Among 10 crystals with the antifluorite structure, a crystal with a maximum zone-centre phonon frequency without LO shift of 262.62 cm⁻¹, within 10.00 cm⁻¹, was sought. Candidates were calculated one after another with PBE in the unnamed code.

The mean nearest-neighbour distance of each candidate was already known from earlier calculations and is listed below.

| candidate | mean nearest-neighbour distance (Å) |
|---|---|
| Rb2Se | 3.51 |
| Mg2Pd | 2.74 |
| Co2Si | 2.28 |
| Pt2Si | 2.49 |
| Ag2Se | 2.79 |
| Ni2Si | 2.30 |
| Na2O | 2.42 |
| Pd2Si | 2.48 |
| Al2Pd | 2.57 |
| Li2S | 2.47 |

For crystals with the antifluorite structure, a larger mean nearest-neighbour distance had mostly coincided with a lower maximum zone-centre phonon frequency without LO shift in earlier results, so candidates were selected with this in mind.

The first candidate was Pd2Si, whose maximum zone-centre phonon frequency without LO shift came out as 303.47 cm⁻¹.

As the result lay above the target, Pt2Si was taken next for its larger mean nearest-neighbour distance of 2.49 Å, and it gave 313.75 cm⁻¹.

For Pt2Si the result went the wrong way, which showed that the mean nearest-neighbour distance alone did not determine the outcome. The search was nevertheless continued. Since the result was too high, the next candidate was chosen with a larger mean nearest-neighbour distance. This was Al2Pd (2.57 Å), which gave 269.20 cm⁻¹.

This was the crystal that had been sought, and the search ended there.